This record follows a search through 10 crystals that contain lead for a Debye temperature of 442.43 K, within 10.00 K. Each candidate is calculated in turn with r2SCAN+rVV10, using the unnamed plane-wave code. For all candidates the mean atomic mass is already known. It is listed here.

\begin{tabular}{lrr}
\hline
candidate & structure & mean atomic mass (u) \\
\hline
PbSb2O6 & R3 & 60.75 \\
RbPb2AsBr2 & P-6m2 & 122.43 \\
Ca2PbO4 & Pbam & 50.19 \\
HfTiPb2O6 & P4mm & 73.68 \\
HfAl2PbO6 & P4/mmm & 53.56 \\
Sn3PbTe4 & Pm-3m & 134.22 \\
PbTe & rock salt & 167.40 \\
ZrTiPb2O6 & P4mm & 64.95 \\
Ba2TiPbO6 & P4mm & 62.57 \\
ZrTiSnPbO6 & R3m & 56.10 \\
\hline
\end{tabular}

In earlier results for crystals that contain lead, the Debye temperature was mostly lower when the mean atomic mass was higher. The next candidate is chosen with this in mind. First we calculate PbTe, which gives 186.42 K. Since the value falls short of the target, HfTiPb2O6 was taken next because of its lower mean atomic mass of 73.68 u. The result is 351.06 K. Too low. Moving to a lower mean atomic mass, the search takes Ca2PbO4, at 50.19 u, which returns 437.21 K. So this is the crystal that was looked for, and no further candidates need to be checked.